Which of 13 crystals that contain silicon has a maximum instantaneous d-shell moment of 3.104 μB, within 0.020 μB? The maximum instantaneous d-shell moment is computed one candidate at a time with PBEsol+DMFT in w2dynamics 1.1.5 on the bands of Quantum ESPRESSO 7.5. The structures were relaxed with r2SCAN beforehand. The calculations assume a paramagnet at 600 K. The maximum lasting d-shell moment of every candidate is already known from previous calculations:

<table>
<tr><th>candidate</th><th>max. lasting moment of a d shell (μB)</th></tr>
<tr><td>TiSiGe (F222)</td><td>0.064</td></tr>
<tr><td>ZrTaMoSi6 (P2)</td><td>0.016</td></tr>
<tr><td>VCo2Si2 (I4/mmm)</td><td>0.744</td></tr>
<tr><td>HfTiSi (P4/nmm)</td><td>0.268</td></tr>
<tr><td>TiTaSi3Ge (C2)</td><td>0.064</td></tr>
<tr><td>WMoSiC (Pmm2)</td><td>0.095</td></tr>
<tr><td>Mn2CoSi (F-43m)</td><td>2.768</td></tr>
<tr><td>Ti2WMoSi4 (Pmm2)</td><td>0.116</td></tr>
<tr><td>TiTa2Si2 (P4/mbm)</td><td>0.081</td></tr>
<tr><td>MoSi2 (I4/mmm)</td><td>0.000</td></tr>
<tr><td>Ni2Si3Ge (Pn-3m)</td><td>0.036</td></tr>
<tr><td>TiTaSi (P4/nmm)</td><td>0.131</td></tr>
<tr><td>VSi2 (Cmcm)</td><td>0.221</td></tr>
</table>

Among crystals that contain silicon, those with a larger maximum lasting d-shell moment have mostly had a larger maximum instantaneous d-shell moment in earlier results. That guides which candidate to try.

First up: TiSiGe, giving 1.635 μB. Fell short. Next, Mn2CoSi, whose maximum lasting d-shell moment is larger at 2.768 μB, gives 3.098 μB. That is the one, so no further candidates need to be checked.